# Setting pressure to reach a chosen mean nearest-neighbour distance in Ti3SiC2 (P6_3/mmc)

At which pressure does the mean nearest-neighbour distance of Ti3SiC2 (P6_3/mmc) reach 2.172 Å, within 0.001 Å? This is determined here through PBEsol calculations in the unnamed code. Results can be obtained at 0, 1.5, 3 and 6 GPa. Intermediate or additional settings are not available.

The first run, at 0 GPa, gives 2.190 Å. At this stage the result is too high. It is known that pressure usually brings the atoms closer together. The search therefore moves to 3 GPa, where the value is 2.181 Å. From the last two runs, a linear estimate puts the target at approximately 6.0 GPa. The nearest setting that can be used is 6 GPa, which gives 2.172 Å. With this result inside the tolerance, the search stops.

All runs are summarised in the following table in chronological order.

| pressure (GPa) | mean nearest-neighbour distance (Å) |
|---|---|
| 0 | 2.190 |
| 3 | 2.181 |
| 6 | 2.172 |